The question: at which biaxial strain in the (001) plane does the mean nearest-neighbour distance of Hg2SO4 (P2/c) reach 1.6931 Å, within 0.0007 Å? Calculations with r2SCAN+D3(BJ) in VASP answer it. Runs are available only at -1.2, 0, +1.2 and +2.4 %.

The first run, at 0 %, gives 1.6879 Å. So far the value is too low. We know that stretching a crystal usually moves its atoms apart. The search therefore moves to +2.4 %. The result is 1.6977 Å. By a linear estimate, the target lies at about +1.3 %. The nearest setting available is +1.2 %, which yields 1.6927 Å. This falls within the tolerance. No further runs are needed.